## A target defect formation energy among point defects in crystals that contain boron

Which of 9 point defects in crystals that contain boron has a defect formation energy of 1.72 eV, within 0.30 eV? To answer this, PBE calculations are run in the unnamed code on one candidate after another.

For each candidate, the outward shift of the neighbours is already known from earlier calculations. These values are listed below.

| candidate | crystal structure | defect | mean outward shift of neighbours (Å) |
|---|---|---|---|
| B3BiO6 | C2 | O vacancy (site 1 of 3), cell of 29 atoms | -0.294 |
| ScNbB2 | Pmn2_1 | Sc vacancy, cell of 31 atoms | 0.050 |
| FeB | Pnma | Fe vacancy, cell of 31 atoms | -0.040 |
| InBTeF4 | F-43m | In vacancy, cell of 27 atoms | 0.047 |
| BPO4 | I-4 | B vacancy, cell of 47 atoms | 0.147 |
| Fe2WB3 | Amm2 | B vacancy (site 2 of 4), cell of 35 atoms | -0.029 |
| GaBO3 | R-3c | Ga vacancy, cell of 39 atoms | 0.141 |
| GaB6As | C2 | B vacancy (site 11 of 12), cell of 31 atoms | -0.180 |
| InBO3 | R-3c | In vacancy, cell of 39 atoms | 0.138 |

Earlier results suggest a useful rule for point defects in crystals that contain boron: where the outward shift of the neighbours is larger, the defect formation energy is mostly higher as well. The search followed this rule in choosing candidates.

1. As a starting point, the In vacancy in InBTeF4 is calculated, giving a defect formation energy of 2.59 eV.
2. This is too high, so a crystal with a smaller outward shift of the neighbours is tried next: the Fe vacancy in FeB, whose outward shift of the neighbours is -0.040 Å. It gives 1.61 eV.

The result agrees with the target of 1.72 eV within the tolerance, and the search among the crystals ends here.